# Thickness of a film with (110) faces required for a given surface energy of CuAsN2 (I-42d)

Target: a surface energy of 0.974 J/m² for CuAsN2 (I-42d), within 0.007 J/m². Variable: thickness of a film with (110) faces. Method: LDA in Quantum ESPRESSO 7.5. The settings at which a run can be performed are 4.8, 6.4, 8 and 9.6 Å, and no intermediate values are available.

The search starts at 8 Å, which gives 1.115 J/m². This is above the target. One run does not show which direction lowers the value, so a second run is made at 6.4 Å. It gives 1.059 J/m². Still short of the target, so the setting is pushed further to 4.8 Å. Result: 0.978 J/m². The result matches 0.974 J/m² within the tolerance. The search ends here.